We screen 12 crystals that contain oxygen for an extinction coefficient at 193 nm of 0.592, allowing 0.050, with sequential HSE06 calculations in VASP 6.6.1.

Earlier calculations give the following values of band gap for the candidates.

| candidate | structure | band gap (eV) |
|---|---|---|
| Zn2SiO4 | I-42d | 4.686 |
| Mg4Se3O | Pm-3m | 2.491 |
| SiO2 | P3_221 | 7.709 |
| LiNbO3 | P4mm | 3.491 |
| Zn2GeO4 | I-42d | 3.856 |
| LaAlO3 | cubic perovskite | 4.896 |
| Mg4ZnHgO6 | P-3m1 | 2.604 |
| Ti2SnPbO6 | I4mm | 2.397 |
| SiSn6O8 | F-43m | 2.246 |
| MgSiO3 | R-3 | 8.195 |
| BeO | P4_2/mnm | 9.200 |
| NaNbO3 | P4mm | 3.140 |

The choice of candidates follows a trend seen in earlier results for crystals that contain oxygen. In these, a larger band gap usually comes with a lower extinction coefficient at 193 nm. The first candidate is MgSiO3, whose extinction coefficient at 193 nm comes out at 0.000. A smaller band gap should raise the result, so we calculate LaAlO3, with 4.896 eV, and find 0.033. To bring the value up, we move to Mg4Se3O, which has a smaller band gap (2.491 eV). Its result is 1.367. A straight line through the last two results puts the target at a band gap of about 3.888 eV. Of the remaining candidates, Zn2GeO4 comes closest (3.856 eV) and gives 0.243. A linear estimate from the last two results places the target near a band gap of 3.432 eV. The nearest remaining candidate, LiNbO3 with 3.491 eV, yields 0.613. The value matches the target of 0.592 within the tolerance, so this crystal ends the search after five runs.